The task is to find the share of Cl replaced by Br that brings the band gap of K2PdCl4 (P4/mmm) to 1.592 eV, within 0.020 eV, using r2SCAN in Quantum ESPRESSO 7.5. Before any of these calculations, the crystal structures had been relaxed with PBEsol, which is another method. Before guessing, remember that the setting can only be 0, 25, 75 and 100 %, because those are the runs we are able to do.

At 75 %, the first calculation comes out at 1.444 eV.

This falls short of the target. One result alone doesn't tell us which way to go, so a second run at 25 % follows and gives 1.603 eV. So we are within the tolerance of the target and can stop here.